We wanted to find the biaxial strain in the (010) plane at which the volume per atom of W3MoO12 (Pmm2) came to 14.358 Å³, within 0.020 Å³, and answered this with SevenNet-l3i5 calculations in SevenNet. Runs could be carried out only at -1, -0.5, 0, +0.5 and +1 %, so the search was restricted to these settings.

The search started with a run at 0 %, which gave 14.504 Å³.

Given a value that was too high, and given that stretching a crystal usually gives it more volume, the search moved to -1 %. The calculation returned 14.345 Å³.

With the result inside the tolerance around the target of 14.358 Å³, the search finished after two runs.

Between the runs, interpolation gave about -0.918 % as the setting for exactly 14.358 Å³.